### Finding the right strain along [11-20] under uniaxial stress for a chosen mean nearest-neighbour distance in Sc2GaInO6 (R3)

At which strain along [11-20] under uniaxial stress does the mean nearest-neighbour distance of Sc2GaInO6 (R3) reach 2.0299 Å, within 0.0006 Å? Calculations with PBE in VASP can answer this. Runs were possible at a fixed set of settings only. These were -2.25, -1.5, -0.75 and 0 %.

The first run is at −2.25 %. It gives 2.0259 Å. The search tries −0.75 % next and gets 2.0334 Å. The reason for this choice is simple. The value was too low, and stretching a crystal usually moves its atoms apart. A straight line through the last two runs hits the target at about −1.45 %. The nearest available setting is −1.5 %. It gives 2.0295 Å. This is close enough to the target of 2.0299 Å. The search stops after three runs.